Using MACE-MPA-0 in MACE, we calculate the lattice parameter a of MgZn5S6 (Cm) at several values of the pressure until it reaches 13.892 Å, within 0.020 Å. Calculations are available only at 0, 2, 4, 6 and 8 GPa, so the answer has to be chosen from among these settings.

At 0 GPa, the first run gives a value of 14.359 Å. As the value we have is too high, we use the fact that pressure usually shortens the lattice parameters to decide where to go next. This points to 4 GPa, for which the calculation gives 14.100 Å. A linear estimate based on the last two runs gives about 7.2 GPa. The nearest possible setting, 8 GPa, yields 13.902 Å. Since this lies within the tolerance of the target value, we stop here, having made three runs in total.